At what pressure does the volume per atom of CdZnS2 (P-4m2) reach 21.4 Å³, to within 0.1 Å³? Calculations with PBEsol in VASP answer the question. Only certain settings are open to the calculations here, namely 0, 1.5, 3 and 4.5 GPa.

The first run, at 0 GPa, gives 21.9 Å³. Because pressure lowers the volume per atom, a value that is too high points towards 3 GPa. Running that setting yields 21.0 Å³.

If the last two results are joined by a straight line, the target lies at about 1.7 GPa. The nearest setting available, 1.5 GPa, gives 21.4 Å³. That lies within the tolerance, and no further runs are needed.